To find which of 14 crystals of four elements reaches a mean nearest-neighbour distance of 2.6246 Å (within 0.0300 Å), candidates were run one by one with PET-OMat-S in UPET.

Already available for all candidates is the mean atomic mass, shown below.

```
candidate	structure	mean atomic mass (u)
TiCo6Si2Ge4	P-6m2	57.55
GaIn3As3P	Pm	83.74
AgAuB4C4	P2/m	39.61
TiTaSiGe	Cm	82.38
Sr4Ca2Li3Pt3	P1	86.39
KLi2PS4	I-42m	26.52
Ba3CaMn4O12	P-3m1	43.19
TiW3CN3	P3m1	81.68
Hf3Ta3BC5	Cm	95.77
RbSr3AsSe2	P4/mmm	83.03
AlGa4Sb2As3	R3m	77.42
Ti3NbSi4Ge4	C2	53.28
Mn3Ni7PdPt	Pmmm	73.10
Al5Sb2As2P	Cm	55.92
```

Within crystals of four elements, the mean atomic mass and the mean nearest-neighbour distance have tended to rise together: those with a higher mean atomic mass mostly have a larger mean nearest-neighbour distance. This informs the choice.

Run 1: Sr4Ca2Li3Pt3, with 2.8407 Å. Too high. Moving to a lower mean atomic mass, the next candidate is Mn3Ni7PdPt (73.10 u), which gives 2.5271 Å. The next choice follows a straight line through the last two results, which reaches the target at a mean atomic mass near 77.23 u. Nearest remaining is AlGa4Sb2As3 (77.42 u), with 2.5391 Å. Too low. Moving to a higher mean atomic mass, the next candidate is TiTaSiGe (82.38 u), which gives 2.6150 Å. That matches the target of 2.6246 Å, and the search ends after four runs.